Finding a crystal with a given effective electron mass among crystals of space group R-3m

The search ran over 12 crystals of space group R-3m, looking for an effective electron mass of 0.10 mₑ within 0.01 mₑ. Candidates were calculated one after another with PBEsol in VASP 6.6.1.

From earlier calculations we already had the band gap of each candidate, listed below.

```
candidate   band gap (eV)
NaPt2S3             1.013
Al4C3               1.239
GeSn5N8             0.301
AuIrS2              0.949
Cs3RbO2             0.695
SrCd4S5             0.778
NaScSe2             1.147
Rb2KAu3Sb2          1.062
Cs2O                0.931
KNa4LiSb2           0.298
NaGaSe2             0.486
LiYSe2              1.335
```

We relied on a trend from earlier results for crystals of space group R-3m: a larger band gap mostly came with a larger effective electron mass. The search began with LiYSe2, at 0.40 mₑ. The value was too high. Next came Cs3RbO2, a crystal with a smaller band gap (0.695 eV), and it gave 0.35 mₑ. To bring the value down, the next pick had a smaller band gap. It was KNa4LiSb2, whose band gap was 0.298 eV, and the result was 0.08 mₑ. Joining the last two results with a straight line, we put the target at a band gap of roughly 0.327 eV. We took GeSn5N8, the closest one left at 0.301 eV, and got 0.10 mₑ. So this was the crystal we had been looking for.